ZrN (rock salt): matching a target density by varying the share of N replaced by C

The task was to set the share of N replaced by C so that ZrN (rock salt) had a density of 6.91 g/cm³, within 0.03 g/cm³. Calculations with PET-OMAD-S in UPET 0.3.1 answered it. The available settings were 0, 25, 50, 75 and 100 %. No others could be used.

The search began at 25 %, which gave 7.24 g/cm³.

This was too high. With one run only, the direction was unknown. A run at 75 % gave 6.91 g/cm³.

This was within the tolerance. The search stopped.